The question is which biaxial strain in the (100) plane brings the minimum direct gap of MgZnSe2 (Cm) to 2.531 eV, within 0.010 eV. Calculations with r2SCAN in VASP 6.6.1 answer it. The set of possible settings is limited to -1.6, -0.8, 0, +0.8 and +1.6 %.

The first run, at 0 %, gives 2.609 eV. That is too high. The direction is not yet clear, so a second run follows at -1.6 %. It gives 2.636 eV. Wrong direction. The next setting, +1.6 %, lies on the other side. It yields 2.433 eV.

The target is bracketed by 0 % and +1.6 %. The setting +0.8 % sits between them and gives 2.525 eV. This matches the target within the tolerance. The search ends here. An interpolation between the runs places an exact 2.531 eV at about +0.743 %.